A target bulk modulus among crystals of space group Pmn2_1

Which of 10 crystals of space group Pmn2_1 has a bulk modulus of 49.7 GPa, within 2.0 GPa? The bulk modulus is calculated with PET-OMat-S+D3(BJ) in UPET 0.3.1 for one candidate at a time. Listed below is the formation energy of each candidate, taken from earlier calculations.

```
candidate   formation energy (eV/atom)
Ga2AsP                         -0.3424
CsRbPb2Cl6                     -1.7891
BiSbS2I2                       -0.5908
Sb2S2IBr                       -0.5963
In2SbP                         -0.0828
WMoTeSe3                       -0.5021
In2AsP                         -0.1726
WMoSe3S                        -0.7116
BiSbS2Br2                      -0.7035
Al2AsP                         -0.4910
```

Earlier results for crystals of space group Pmn2_1 show that those with a higher formation energy mostly have a higher bulk modulus, which guides the choice among these candidates. The search starts with BiSbS2Br2, which gives 24.7 GPa. The value falls short, so the choice falls on a higher formation energy: In2SbP (-0.0828 eV/atom) yields 49.8 GPa. The crystal thus meets the target within the tolerance, and the search ended.